We search for the pressure at which the density of SrZrO3 (cubic perovskite) reaches 5.533 g/cm³ within 0.009 g/cm³, computing each run with PBEsol in Quantum ESPRESSO. The setup permits runs at 0, 1.5, 3 and 6 GPa. No intermediate or further settings enter the calculation.

Starting at 0 GPa, we find 5.346 g/cm³. So far the value is too low. We know that pressure raises the density. The next run therefore uses 1.5 GPa and returns 5.394 g/cm³.

A straight line through the two latest runs points to about 5.8 GPa. The closest available setting, 6 GPa, returns 5.529 g/cm³. With this result inside the tolerance around the target of 5.533 g/cm³, the search concludes after three runs.